At which biaxial strain in the (100) plane does the strain normal to the plane of SiO2 (I4/mmm) come to 1.8 %, within 0.2 %? To answer this, non-SCC DFTB calculations are run in DFTB+ at several settings. Calculations are possible at -2, -1, +1 and +2 %. Settings in between these values are not covered.

The search starts at -1 %, where the result is 1.4 %. So far the value is too low. It is known that a crystal that is stretched in a plane usually gets thinner across it, and this points to -2 % as the next setting. The run there returns 2.4 %. No available setting meets the tolerance. The neighbouring settings -2 % and -1 % give results on either side of 1.8 %, and of the two, -1 % comes closest with 1.4 %. Interpolating linearly between them places the target near -1.4 %.